For MoSe2 (P6_3/mmc) we ask which biaxial strain in the (11-20) plane gives an extinction coefficient at 589 nm of 0.46 within 0.01. The answer comes from a series of HSE06+D3 calculations carried out in VASP. Our choice is restricted to 0, +0.8, +1.6 and +2.4 %, because these are the only settings at which a run can be done.

We start at +2.4 % and obtain 0.65.

With the first run at one end of the range giving too high a value, the search can only continue toward the other end. The next step is +1.6 %, which yields 0.64.

The last step went the right way but not far enough, so we go further, to +0.8 %. This gives 0.56.

The linear estimate from the two latest results is about -0.20 %. The closest setting to that is 0 %, which gives 0.46.

That is within the tolerance, and the search ends here.